The question was at which pressure the change in volume per atom of YCuO2 (P6_3/mmc) would reach −2.3 %, within 0.3 %, and we answered it with PBE calculations in VASP. Only the settings 3, 6, 9 and 12 GPa are admissible for the calculations.

The first run, at 12 GPa, gave −8.5 %. That first run, at the outermost setting, gave a value that was too low. Nothing lay past it, so we went the other way to 9 GPa, and the result was −6.7 %. Joining the last two results with a straight line pointed to about 1.7 GPa for the target. The run at 3 GPa, the nearest available setting, gave −2.5 %. This result was close enough to the target of −2.3 %, and the search ended after three runs.